## Biaxial strain in the (001) plane as a means of setting the mean nearest-neighbour distance of Ca2MgP2H4O10 (P-1)

The aim is to find the biaxial strain in the (001) plane at which Ca2MgP2H4O10 (P-1) has a mean nearest-neighbour distance of 1.481 Å, to within 0.001 Å. Calculations were carried out with PBEsol in VASP. Only the following settings can be computed: -2, -1, 0, +1 and +2 %.

At +1 %, the initial calculation yields 1.489 Å. The result up to this point is too high. Given that stretching a crystal usually moves its atoms apart, the setting 0 % is taken next, and it gives 1.485 Å. From a linear estimate based on the last two runs, about -1.0 % is expected to give the target. The calculation is therefore run at -1 % and returns 1.481 Å. This result is close enough to the target, within the stated tolerance, and the search ends at this point.

The runs described above are listed below in the order in which they were carried out.

| strain (%) | mean nearest-neighbour distance (Å) |
|---|---|
| 1 | 1.489 |
| 0 | 1.485 |
| -1 | 1.481 |